# YTaO4 (P2/c): the strain along [001] under uniaxial stress that gives a chosen density

This search looks for the strain along [001] under uniaxial stress that gives YTaO4 (P2/c) a density of 7.579 g/cm³, within 0.005 g/cm³. All runs use PET-OMAD-S in UPET. The available settings are -2, -1, 0, +1 and +2 %. No others can be run.

The first run is at 0 %. It gives 7.635 g/cm³. Stretching a crystal usually lowers its density. The value so far is too high. So +1 % is tried next. It gives 7.606 g/cm³.

Drawing a straight line through the two latest runs points to about +1.9 %. So the next run is at +2 %, which gives 7.578 g/cm³. This lies within the tolerance. The search ends.